Which of 11 crystals of three elements has a density of 11.87 g/cm³, within 0.20 g/cm³? The density is calculated for one candidate at a time, with PBE in the unnamed code. Each candidate's mean atomic mass is available beforehand and is shown in the table.

\begin{tabular}{lr}
\hline
candidate & mean atomic mass (u) \\
\hline
Zr3HfSi4 (Pmm2) & 70.56 \\
CsYMg8 (C2/m) & 41.63 \\
Ga3As2P (P3m1) & 65.00 \\
Al5Cu3Ru2 (P4/mmm) & 52.77 \\
TaNb2C3 (P-6m2) & 67.13 \\
Ti2CuS4 (spinel) & 41.07 \\
Sc3GaN4 (Cmmm) & 32.58 \\
ZnSiN2 (P2\_1/c) & 30.37 \\
Zn4SeS3 (Amm2) & 54.58 \\
HgPd3C (Pm-3m) & 106.37 \\
ZnCd2Te3 (Imm2) & 112.17 \\
\hline
\end{tabular}

The choice is guided by earlier results for crystals of three elements, which show that those with a higher mean atomic mass mostly have a higher density.

For Al5Cu3Ru2, taken first, the result is 6.50 g/cm³. This is too low, so a crystal with a higher mean atomic mass is chosen next: HgPd3C, with a mean atomic mass of 106.37 u. It gives 11.95 g/cm³. With this value the target of 11.87 g/cm³ is met within the tolerance, and this crystal is taken as the one sought.